**The band gap of crystals that contain aluminium: looking for a target value**

The question in this section is which of 8 crystals that contain aluminium has a band gap of 2.163 eV, to within 0.200 eV. The band gap was calculated one candidate at a time with HSE06@PBE in GPAW. All structures had first been relaxed with PBEsol, and these relaxed structures were then used for the calculations. The mean atomic mass of each candidate is already known and is listed in the table below.

```
candidate,mean atomic mass (u)
Al2BAs3 (I-4m2),48
MgAl2Ga2CdO8 (Imm2),33
AlGaTe3 (Cm),96
AlIn2N3 (R3),50
Al2BSb3 (I-4m2),72
K2Al2Sb2O7 (P-3m1),38
Al6GaInAs8 (Imm2),59
ZnAl2SnN4 (Pm),37
```

The choice of candidates was guided by earlier results for crystals that contain aluminium, in which a higher mean atomic mass is mostly accompanied by a smaller band gap. The search started with Al2BAs3, giving a band gap of 1.477 eV. The value is below the target, so the next candidate has a lower mean atomic mass. This is ZnAl2SnN4 (37 u), which gives 2.190 eV. The result is within the tolerance of the target, which means this is the crystal being looked for. The search took two runs.